Here we search among crystals. There are 12 films with (100) faces to choose from. We want an ionisation energy of 5.1 eV (within 0.1 eV). Each calculation uses CP2K 2026.2 with LDA and covers one candidate. Keep in mind where the structures come from. They were relaxed earlier with HSE06. The table below lists the band gap for each candidate. These values come from earlier calculations.

| candidate | crystal structure | film | band gap (eV) |
|---|---|---|---|
| Pb3O4(100) | Pbam | 17.0 Å | 1.289 |
| AlAgHg2S4(100) | I-42m | 5.8 Å | 1.909 |
| Ga2In3P5(100) | I-4m2 | 4.0 Å | 1.338 |
| Cd3Hg2SeS4(100) | I-4m2 | 4.2 Å | 1.488 |
| Zn4CdTeSe4(100) | Imm2 | 8.2 Å | 1.443 |
| GeSn4Te5(100) | I4 | 14.7 Å | 0.628 |
| Mg2CdSeS2(100) | Cmc2_1 | 6.2 Å | 2.486 |
| Zn2GaNO2(100) | Cmc2_1 | 4.8 Å | 1.662 |
| Cd2SiSnP4(100) | I-4 | 14.4 Å | 0.909 |
| Bi2SO2(100) | Pnnm | 5.7 Å | 1.200 |
| Ag2SnSeS2(100) | Cmc2_1 | 6.1 Å | 1.566 |
| ZnAlNO(100) | Pca2_1 | 11.0 Å | 1.727 |

We can use a trend seen in films with (100) faces. Those with a larger band gap mostly have a higher ionisation energy. First up: Pb3O4(100). We get an ionisation energy of 6.5 eV. Too high, so the next pick has a smaller band gap. That is Cd2SiSnP4(100), at 0.909 eV, and it comes out at 5.1 eV. This crystal is the one we were looking for.